## Search among films with (100) faces for a specified ionisation energy

The aim was to find which of 11 films with (100) faces has an ionisation energy of 7.771 eV to within 0.100 eV. Candidates were calculated one after another with GPAW at the PBEsol level. The following table lists the candidates together with their band gap, taken from earlier calculations.

| candidate | crystal structure | film | band gap (eV) |
|---|---|---|---|
| Si2Ge3C(100) | Imm2 | 3.6 Å | 0.168 |
| HfGeO4(100) | I-4m2 | 3.8 Å | 3.227 |
| In2O3(100) | C2/m | 5.8 Å | 0.802 |
| ZrO2(100) | Pca2_1 | 10.5 Å | 3.509 |
| CdPb2S3(100) | Immm | 8.0 Å | 1.223 |
| Ba5P4(100) | Pnma | 8.3 Å | 0.586 |
| Cd2Hg3Te4Se(100) | Imm2 | 4.6 Å | 1.502 |
| Si3GeC2(100) | Imm2 | 8.0 Å | 0.199 |
| Y3P3Se2O10(100) | – | 10 Å, Se at the surface | 1.848 |
| MgHg2Te2S(100) | Imm2 | 6.7 Å | 0.690 |
| AgAuS(100) | Cmcm | 6.7 Å | 0.790 |

Earlier results for films with (100) faces show that those with a larger band gap mostly have a higher ionisation energy. This trend was used to guide the choice of candidates.

The search was started with MgHg2Te2S(100), giving 5.079 eV.

The result lay below the target. Accordingly, a candidate with a larger band gap was selected, namely HfGeO4(100) (3.227 eV), which gave 7.805 eV.

This crystal is therefore the one that was sought, and the search was ended.